We want the mean nearest-neighbour distance of WMo3Se5S3 (P3m1) to be 2.4596 Å, within 0.0010 Å. The question is which biaxial strain in the (0001) plane gives this. Calculations with PBE+D3(BJ) in VASP answer it. Calculations are available only at -3.6, -2.4, -1.2 and 0 %.

The first setting is 0 %. The value there is 2.4672 Å. We have a value that is too high. It is known that stretching a crystal usually moves its atoms apart. This points to -2.4 % as the next setting. That run gives 2.4526 Å.

A linear estimate from the last two runs gives about -1.2 %. The nearest available setting is -1.2 %. There we get 2.4597 Å. This meets the target of 2.4596 Å within the tolerance. The search took three runs.